# Searching among crystals of two elements for a crystal with a chosen mean nearest-neighbour distance

Using CP2K with LDA, the workflow calculates the mean nearest-neighbour distance of 9 crystals of two elements one by one until it finds a value of 2.036 Å, within 0.030 Å.

Each candidate's mean atomic mass is already known and serves as a guide. The values are listed below.

```
candidate  structure  mean atomic mass (u)
VN           WC type                  32.5
CaGa6          Pm-3m                  65.5
Ni3Sn       P6_3/mmc                  73.7
CrO2        P4_2/mnm                  28.0
CoSi       rock salt                  43.5
Sn3N4         P6_3/m                  58.9
SeS           P4/mmm                  55.5
In4O3         P2_1/m                  72.5
SnSb            Pmna                 120.2
```

Among crystals of two elements, earlier results show that those with a higher mean atomic mass mostly have a larger mean nearest-neighbour distance. This guides the choice of the next candidate.

The search starts with SeS, and the calculation gives 2.650 Å. Since the result lies above the target, a crystal with a lower mean atomic mass is taken next: VN, at 32.5 u, which gives 2.028 Å. With this value the crystal meets the requirement, and no further candidates need to be calculated.